# A target maximum zone-centre phonon frequency without LO shift among crystals that contain silicon

For 11 crystals that contain silicon, r2SCAN calculations in VASP determine the maximum zone-centre phonon frequency without LO shift one crystal at a time until one matches 420 cm⁻¹ within 20 cm⁻¹. The following table lists the mean nearest-neighbour distance for each candidate, taken from earlier calculations.

| candidate | structure | mean nearest-neighbour distance (Å) |
|---|---|---|
| Ti2SiGe | P-6m2 | 2.59 |
| FeRu2Si | Heusler | 2.55 |
| Ir2Si | P6_3/mmc | 2.51 |
| LaIrSi3 | I4mm | 2.54 |
| Si2Ge3Sn | Imm2 | 2.43 |
| Si7PbC8 | F-43m | 1.91 |
| SiGe2 | I-4m2 | 2.41 |
| V2Si2O7 | Fd-3m | 1.82 |
| PtIrSi | half-Heusler | 2.44 |
| Si3Ge | P3m1 | 2.37 |
| SiSnC2 | R3m | 1.83 |

The search draws on a trend from earlier results: crystals that contain silicon with a larger mean nearest-neighbour distance mostly have a lower maximum zone-centre phonon frequency without LO shift.

First, we calculate V2Si2O7 and obtain 927 cm⁻¹. Since the value is too high, we move to a larger mean nearest-neighbour distance and calculate PtIrSi (2.44 Å), which yields 367 cm⁻¹. The last two results, joined by a straight line, point to a mean nearest-neighbour distance of about 2.38 Å. Of the candidates left, Si3Ge lies closest with 2.37 Å. It gives 498 cm⁻¹. A linear estimate from the last two results places the target near a mean nearest-neighbour distance of 2.41 Å. The closest remaining candidate is SiGe2, at 2.41 Å, which yields 408 cm⁻¹. This crystal reaches the target of 420 cm⁻¹ within the tolerance, and the search stops.